For Li8HfO6 (R-3), at which biaxial strain in the (0001) plane does the minimum direct gap come to 5.27 eV within 0.03 eV? This is settled by PBEsol calculations in SIESTA. Only 0, +1.2, +2.4 and +3.6 % are on offer as run settings.

Starting at 0 %, the result is 5.62 eV. Value too high on the first run, at the limit of the range. With only one side left to try, +2.4 % is the obvious next step. It returns 5.26 eV.

That is within the tolerance of the target, so the search stops here after two runs. Exactly 5.27 eV would fall at about +2.33 %, interpolating between the runs.